Finding the biaxial strain in the (010) plane that gives Zn6Te5S (Cm) a target minimum direct gap

The aim of this search is to find the biaxial strain in the (010) plane at which the minimum direct gap of Zn6Te5S (Cm) reaches 0.477 eV, within 0.020 eV. Each run is an LDA calculation in CP2K. The calculations start from structures that were relaxed earlier with PBE. The set of settings for which runs can be carried out is fixed to -1, 0, +1 and +2 %.

A first run is made at +1 %. It gives 0.530 eV.

That is higher than needed. To find out which way to go, a second run is made at 0 %, with the result 0.622 eV.

From the last two runs, a linear estimate puts the target at about +1.6 %. The run is made at +2 %, the nearest available setting, and gives 0.428 eV.

At this point the search stops with no match. The results for +1 % and +2 % enclose the target of 0.477 eV, but both lie outside the tolerance, and no setting exists between them. The closest result belongs to +2 %, which gives 0.428 eV. A straight line through the two results meets the target at about +1.5 %.

The table below lists every run described above, in the order in which it was made.

```
strain (%)  minimum direct gap (eV)
1                             0.530
0                             0.622
2                             0.428
```